A crystal with a band gap of 4.56 eV, within 0.20 eV, is sought among 11 crystals that contain magnesium. One candidate at a time is calculated with TASK in GPAW 26.7.0. The structures were not relaxed with the method used here but with PBEsol. The mean atomic mass of each candidate is already known and is listed below.

| candidate | mean atomic mass (u) |
|---|---|
| MgZnCd2Te4 (Cm) | 103 |
| MgZnGa4O8 (F-43m) | 35 |
| Mg3SbAs (P2/m) | 54 |
| Mg2SO (P4/mmm) | 24 |
| MgGeO3 (C2/m) | 29 |
| MgHfZnSnO6 (R3) | 48 |
| MgO (rock salt) | 20 |
| CaMg2As2 (P-3m1) | 48 |
| NaMgAs (P4/nmm) | 41 |
| MgZn2Te3 (P3m1) | 90 |
| CsMgF3 (cubic perovskite) | 43 |

For crystals that contain magnesium, earlier results link the mean atomic mass to the band gap. Those with a higher mean atomic mass mostly have a smaller band gap. The search makes use of this trend. The first candidate is Mg2SO, with a band gap of 5.52 eV. The result is above the target. A higher mean atomic mass is chosen next: MgZnGa4O8, with 35 u, which gives 4.61 eV. The search ends with MgZnGa4O8, whose value of 4.61 eV meets the target. This required two runs.